# Finding the share of Co replaced by Rh that gives AlCo (CsCl type) a wanted volume per atom

For AlCo (CsCl type), we look for the share of Co replaced by Rh that brings the volume per atom to 11.245 Å³, within 0.090 Å³. Each setting is calculated with PBEsol, using VASP 6.6.1. Only the following settings can be run: 0, 33.3, 66.7 and 100 %.

At 33.3 % the result is 11.942 Å³. That is higher than wanted, but from one run the direction is unclear. A run at 100 % gives 13.129 Å³. Since the last step went the wrong way, we try 0 % instead and obtain 11.243 Å³. Since this lies within the tolerance, the setting is accepted and the search ends.